Target: an electron affinity of 4.140 eV, within 0.100 eV. Candidates: 8 films that contain lithium. Each is calculated in turn with LDA in Quantum ESPRESSO 7.5. Earlier calculations give the mean nearest-neighbour distance of each candidate:

| candidate | crystal structure | film | mean nearest-neighbour distance (Å) |
|---|---|---|---|
| LiNbO3(11-20) | R3c | 7.6 Å | 1.8712 |
| LiTaO3(11-20) | R3c | 7.6 Å | 1.8878 |
| LiAsO3(11-20) | R-3 | 7.2 Å | 1.8065 |
| LiGaO2(11-20) | R-3m | 5.8 Å | 1.8870 |
| LiF(001) | rock salt | 13.7 Å | 1.9416 |
| Li2HfO3(100) | C2/m | 9.3 Å | 1.9850 |
| Li3Zn2SbO6(010) | C2/m | 4.5 Å | 1.9256 |
| LiZnSb(11-20) | P6_3mc | 4.3 Å | 2.5757 |

For films that contain lithium, earlier results indicate that the electron affinity is mostly smaller where the mean nearest-neighbour distance is larger. The search uses this to decide which candidate to try.

LiAsO3(11-20) is calculated first. It gives 5.126 eV. Above the target. A larger mean nearest-neighbour distance is needed, so Li2HfO3(100) comes next, with 1.9850 Å. Its result is 2.072 eV. By a straight line through the two latest results, the target lies near a mean nearest-neighbour distance of 1.8641 Å. LiNbO3(11-20) is closest among the rest, at 1.8712 Å, and gives 4.742 eV. A straight line through the last two results puts the target at a mean nearest-neighbour distance of about 1.8969 Å. Of the candidates left, LiTaO3(11-20) comes nearest, with 1.8878 Å. It gives 4.199 eV. This crystal meets the target. Done.